The question now is at which share of Pt replaced by Zn the lattice parameter c of PtSi (Pnma) reaches 5.905 Å, to within 0.002 Å. I answer it with LDA calculations in VASP. The runs I have available cover 0, 6.25, 12.5 and 25 % and nothing in between.

I begin at 0 %, which gives 5.891 Å. Since the first run sat at the edge of the range and fell short, I can only move in one direction. I take 6.25 % and obtain 5.905 Å. That meets the target: at 6.25 % the value is 5.905 Å, and it took two runs.